InP (zinc blende): minimum direct gap against biaxial strain in the (001) plane

We seek the biaxial strain in the (001) plane at which InP (zinc blende) has a minimum direct gap of 0.445 eV, to within 0.004 eV. The minimum direct gap is calculated with AM05 using Elk 10.4.9. The crystal structures were relaxed beforehand with PBE. Consider only -1, -0.5, 0, +0.5 and +1 %, since runs at any other setting are not possible here.

Start with 0 %. The result is 0.429 eV. Since the value is too low and one run does not fix the direction, a second point is taken at -0.5 %. It gives 0.438 eV. A linear estimate based on the last two runs gives about -0.89 %. At -1 %, the nearest available setting, the result is 0.447 eV. Since this agrees with the target 0.445 eV within the tolerance, the search stops here.